# Finding the biaxial strain in the (001) plane that gives ZrHfGe2O8 (I-4m2) the wanted density

For ZrHfGe2O8 (I-4m2), the task is to tune the biaxial strain in the (001) plane until the density is 6.847 g/cm³ to within 0.020 g/cm³. The calculations were done with PBEsol in ABINIT. Runs are limited to -4.5, -3, -1.5 and 0 %, and no other settings are available.

At 0 %, the first calculation comes out at 6.475 g/cm³. The value so far is too low. Since stretching a crystal usually lowers its density, the next setting to try is −3 %, which gave 6.736 g/cm³. A straight-line fit to the last two runs points to about −4.3 %. The nearest setting is −4.5 %, with a result of 6.860 g/cm³. That sits within the tolerance of the target, so no further runs are needed. Total: three runs.